Controlling the lattice parameter c of GaInO3 (P6_3/mmc) through the share of Ga replaced by Al

The question addressed here was at which share of Ga replaced by Al the lattice parameter c of GaInO3 (P6_3/mmc) would equal 12.020 Å to within 0.003 Å. It was answered with HSE06 calculations in the unnamed code. The grid of settings comprised 0, 7.14, 12.5 and 25 % only.

At 25 %, the initial calculation yielded 11.993 Å. Since the result from the extreme setting used first was too low, all remaining candidates lay on one side of it. The run with 7.14 % followed and yielded 12.031 Å.

A linear estimate from the last two runs placed the target near 12.3 %, so the next run was made at 12.5 %, the closest available setting. It gave 12.020 Å. The value was within the tolerance, and the search was complete after three runs.